The aim is to find the strain along [100] under uniaxial stress at which W3MoTe4Se4 (Pm) has a band gap of 0.847 eV, to within 0.008 eV. Each trial setting is calculated with LDA using SIESTA. The crystal structures used here had been relaxed beforehand with rev-vdW-DF2. Runs are available at -2.4, -1.2, 0, +1.2 and +2.4 % and at no other settings.

A first calculation at 0 % returns 0.831 eV.

The result is lower than wanted. Which way to move is not yet known from one run, so the next calculation is at +1.2 %. It gives 0.783 eV.

That moved away from the target. We therefore try -2.4 %, on the opposite side, and get 0.900 eV.

Fitting a straight line through the last two runs, we expect the target near -0.8 %. The closest setting available is -1.2 %, and there the result is 0.872 eV.

Since -1.2 % and 0 % are neighbours among the available settings and the target of 0.847 eV lies between their results, there is nothing further to try. Neither result is within the tolerance. The nearer one belongs to 0 %, at 0.831 eV. Interpolating linearly between them, the target would be met at roughly -0.5 %.

The table below lists every run described above, in the order in which it was made.

| strain (%) | band gap (eV) |
|---|---|
| 0 | 0.831 |
| 1.2 | 0.783 |
| -2.4 | 0.900 |
| -1.2 | 0.872 |